Finding the biaxial strain in the (0001) plane that gives Al2GaInN4 (P3m1) a chosen minimum direct gap

Here we look for the biaxial strain in the (0001) plane at which the minimum direct gap of Al2GaInN4 (P3m1) equals 2.165 eV, within 0.007 eV, based on HSEsol calculations in VASP 6.6.1. The structures used here come from an earlier relaxation with PBE. Runs are available only at the following settings: -2, -1, 0, +1 and +2 %.

The search starts at -1 %, which gives 2.225 eV. Since the result lies above the target and one run says nothing about the trend, a second run is made at -2 %. It yields 2.165 eV. That is within the tolerance, so the search ends here.